Finding the biaxial strain in the (111) plane that gives LiZnN (half-Heusler) a chosen volume per atom

Which biaxial strain in the (111) plane gives LiZnN (half-Heusler) a volume per atom of 8.977 Å³ within 0.030 Å³? Runs with PET-OMAD-S+D3(BJ) in UPET answer this. The available settings are limited to -1.5, 0, +1.5 and +3 %.

At +3 %: 9.579 Å³. As stretching a crystal usually gives it more volume, a value that is too high points to 0 %. That run gives 9.181 Å³. A straight line through the last two results points to about -1.5 %. The nearest setting, -1.5 %, gives 8.994 Å³. That matches 8.977 Å³ within tolerance, and the search stops here, after three runs.

Runs in chronological order:

```
strain (%)  volume per atom (Å³)
3                          9.579
0                          9.181
-1.5                       8.994
```